The electron affinity across films that contain selenium and the crystal closest to a target

Target: an electron affinity of 4.28 eV, with a tolerance of 0.03 eV, from a pool of 11 films that contain selenium. We calculate candidates one by one with PBE+D3 in CP2K. Before these calculations, the structures had been relaxed with PBEsol.

For each candidate, the band gap is already known from earlier calculations, as listed here.

```json
[
  {"candidate": "Mg2Zn2Se3O(11-20)", "crystal structure": "–", "film": "8 Å, O at the surface", "band gap (eV)": 1.7},
  {"candidate": "Hg6Te5Se(010)", "crystal structure": "Cm", "film": "13.7 Å", "band gap (eV)": 0.3},
  {"candidate": "MgZnSe2(11-20)", "crystal structure": "–", "film": "8 Å, Se at the surface", "band gap (eV)": 2.3},
  {"candidate": "Zn2Cd2TeSe3(010)", "crystal structure": "Cm", "film": "10.5 Å", "band gap (eV)": 1.5},
  {"candidate": "Li2Ga2Se3S(010)", "crystal structure": "Cm", "film": "3.9 Å", "band gap (eV)": 2.8},
  {"candidate": "Mg2Zn2TeSe3(11-20)", "crystal structure": "–", "film": "8 Å, Te at the surface", "band gap (eV)": 2.2},
  {"candidate": "Zn2SeS(11-20)", "crystal structure": "P3m1", "film": "5.8 Å", "band gap (eV)": 2.6},
  {"candidate": "CdHgTeSe(11-20)", "crystal structure": "R3m", "film": "4.5 Å", "band gap (eV)": 1.7},
  {"candidate": "LaBiSe2O(100)", "crystal structure": "P4/nmm", "film": "4.1 Å", "band gap (eV)": 1.0},
  {"candidate": "InCuSe2(110)", "crystal structure": "I-42d", "film": "8.2 Å", "band gap (eV)": 0.7},
  {"candidate": "Hg2SeS(11-20)", "crystal structure": "P3m1", "film": "6.4 Å", "band gap (eV)": 1.3}
]
```

We can use what is known for films that contain selenium. In earlier results, those with a larger band gap mostly had a smaller electron affinity, so that is how we pick. We start with Mg2Zn2Se3O(11-20): 3.75 eV. Too low, which points to a smaller band gap. InCuSe2(110), at 0.7 eV, gives 4.26 eV. That is close enough to 4.28 eV. This crystal is the answer, and the search took two runs.